We ask which of 12 crystals of space group I-42m has a minimum direct gap of 1.94 eV, within 0.20 eV. The minimum direct gap is calculated with G0W0@PBE in VASP, one candidate at a time. Before these calculations, the crystal structures had been relaxed with PBEsol. We start from the mean atomic mass of the candidates, which is known and listed here.

| candidate | mean atomic mass (u) |
|---|---|
| LaYAl2O6 | 37.78 |
| Zr3TiO8 | 37.46 |
| NaInCd2Se4 | 84.81 |
| ZnAg2SnS4 | 66.01 |
| Zr2HfTiO8 | 44.73 |
| SrZrAl2O6 | 32.88 |
| LiInCd2Se4 | 82.81 |
| CaLi2GeO4 | 23.82 |
| Zr2HfSiO8 | 43.08 |
| SrLi2SnS4 | 43.56 |
| YScAl2O6 | 28.38 |
| ZnBe3O4 | 19.55 |

For crystals of space group I-42m, earlier results indicate that the minimum direct gap is mostly smaller where the mean atomic mass is higher. This relation helps in choosing which candidate to try. Starting with ZnBe3O4, we obtain a minimum direct gap of 6.83 eV. Since the value is too high, we move to a crystal with a higher mean atomic mass, namely LiInCd2Se4 at 82.81 u. Its result is 2.12 eV. That crystal meets the target within the tolerance, so the search concludes here, having taken two runs.